**Target mean nearest-neighbour distance for AuSn8Sb (C222): a scan over biaxial strain in the (001) plane**

This search looks for the biaxial strain in the (001) plane that brings the mean nearest-neighbour distance of AuSn8Sb (C222) to 2.941 Å. A deviation of up to 0.001 Å is accepted. All runs use PBE in VASP. Calculations could be carried out at -1.5, -0.75, 0, +0.75 and +1.5 % and at no other settings.

The starting point is +0.75 %. It gives 2.956 Å. The value obtained so far is too high. Since stretching a crystal usually moves its atoms apart, the search moves to 0 %. This run gives 2.950 Å. The result moved toward the target but fell short. We continue to -1.5 %. This gives 2.941 Å. The result falls within the tolerance. In total, the search took three runs.